It is to be found which of 13 crystals that contain cadmium reaches a mean nearest-neighbour distance of 2.33 Å to within 0.02 Å. For this, r2SCAN calculations in the unnamed code are run on one candidate at a time. For all candidates, the mean atomic mass is known in advance. The values are given in the following table.

```
candidate             mean atomic mass (u)
Cd2HF3 (Pn-3m)                       47.14
Cd2PbSe2S (P-3m1)                   103.67
ZnCd2Se3 (Cc)                        87.85
SrCaCd4As4 (C2/m)                    87.70
Mg2CdHgTe4 (P3m1)                   109.00
CdTe (R3m)                          120.00
Be3CdSeS3 (R3m)                      39.32
Mg2Zn2CdSe5 (Imm2)                   68.66
Zn2Cd4Se5S (Cm)                      83.94
Cd3Te2S (P3m1)                      104.08
Zn3CdSeS3 (Cm)                       60.46
CdSiAsP (I2_12_12_1)                 61.60
K2ZnCdAs2 (P-6m2)                    67.64
```

The selection is guided by a trend seen in earlier results for crystals that contain cadmium: where the mean atomic mass is higher, the mean nearest-neighbour distance is mostly larger as well. A first calculation was made for CdSiAsP, giving 2.37 Å. That is too high, so the next candidate should have a lower mean atomic mass: Zn3CdSeS3, with a mean atomic mass of 60.46 u. It gives 2.37 Å. The last result lies above the target, which points to a crystal with a lower mean atomic mass. Cd2HF3, at 47.14 u, produces 2.32 Å. With this result, the crystal sought is identified, and the search is stopped.